Which of 12 crystals that contain germanium reaches a mean nearest-neighbour distance of 2.457 Å, within 0.030 Å? vdW-DF-C09 calculations in SIESTA test one candidate at a time. Each candidate's mean atomic mass is known beforehand and listed below.

```
candidate	structure	mean atomic mass (u)
MnHg2Ge2	Fmmm	120.3
GeSe2	rutile	76.9
Ca3GeN	Pm-3m	41.4
Si7Ge4C3	R3m	37.4
Sc2Ge2O5	P-3m1	35.0
GeSe2	CdI2 type	76.9
GeSb2Se4	R-3m	90.3
Ga2Ge2Te5	P-3m1	102.5
SiGe2Sn	Cm	73.0
Ge2As2Te4S	R3m	93.1
CaAgGe	P-62m	73.5
LaCoNiGe2	P4/nmm	80.4
```

Among crystals that contain germanium, those whose mean atomic mass is higher have mostly shown a larger mean nearest-neighbour distance in earlier results. The search uses this as a guide. GeSe2 (rutile) comes first. Its mean nearest-neighbour distance is 2.585 Å. The result is too high. Next comes SiGe2Sn, whose mean atomic mass is lower (73.0 u). It gives 2.482 Å. With this result the search has found its crystal, after two runs.